Among 12 single layers, one with an electron affinity of 3.69 eV (tolerance 0.10 eV) is sought. Candidates are calculated one after the other with PBE+D3 in CP2K. These calculations start from structures that had previously been relaxed with PBE+D3(BJ). The following table lists the band gap of each candidate, taken from earlier calculations.

```
candidate  band gap (eV)
In2S3              1.084
ZnCdBr4            3.375
CuCl2              1.039
BiIO               1.656
ZnSn2O3            2.325
Bi2Te3             1.057
GaAgBr4            1.434
Bi4Te5Se           0.927
CaBiS2F            0.722
As2S3              2.051
SnO                2.988
GaSe               2.015
```

For single layers, previous results indicate that the electron affinity is mostly smaller where the band gap is larger. This trend is used to choose candidates.

A first calculation, for BiIO, yields 4.61 eV.

That is above the target, so we choose ZnSn2O3, whose band gap of 2.325 eV is larger. It gives 2.82 eV.

From a linear estimate through the last two results, the target lies near a band gap of 2.000 eV. The closest remaining candidate is GaSe, at 2.015 eV, which gives 3.87 eV.

Following a straight line through the last two results, the target should lie near a band gap of 2.068 eV. The closest remaining candidate, As2S3 at 2.051 eV, gives 3.48 eV.

According to the search rule and the results of the four runs made so far, the wanted band gap lies between 2.015 eV and 2.051 eV. None of the crystals not yet tried lies in that range. The search therefore ends without a match, the closest result being that of GaSe at 3.87 eV.